For SrHfO3 (Imma), the question is which strain along [100] under uniaxial stress gives a volume per atom of 13.550 Å³ within 0.007 Å³. Each run is an AM05 calculation in SIESTA. Calculations are available only at -1, -0.5, 0, +0.5 and +1 %.

A first calculation at 0 % yields 13.573 Å³. The current result is too high, and stretching a crystal usually gives it more volume. The search therefore moves to -1 %. This gives 13.499 Å³. Drawing a straight line through the last two runs puts the target near -0.31 %. The closest available setting is -0.5 %, which gives 13.536 Å³. Between the neighbouring settings -0.5 % and 0 %, the result crosses the target of 13.550 Å³, but both values miss the tolerance. Closest is -0.5 %, giving 13.536 Å³. A straight line through the two results meets the target at roughly -0.31 %.